**Finding the biaxial strain in the (001) plane at which MgTaNbO6 (P4_2nm) reaches a given minimum direct gap**

At which biaxial strain in the (001) plane does the minimum direct gap of MgTaNbO6 (P4_2nm) come to 3.393 eV, to within 0.007 eV? We answer this question with mBJ calculations in VASP. All structures entered the calculations in the form obtained from an earlier relaxation with PBEsol. The search is restricted to the settings at which runs can be performed, namely 0, +0.75, +1.5 and +2.25 %.

A first calculation at +1.5 % gives a value of 3.377 eV. Because the value is too low and its dependence on the setting is not yet known, a second run follows at +0.75 %. It gives 3.412 eV. No available setting meets the target of 3.393 eV. It lies between the results for the neighbouring settings +0.75 % and +1.5 %, but both fall outside the tolerance. The nearest result is that for +1.5 %, namely 3.377 eV, and linear interpolation places the target at about +1.16 %.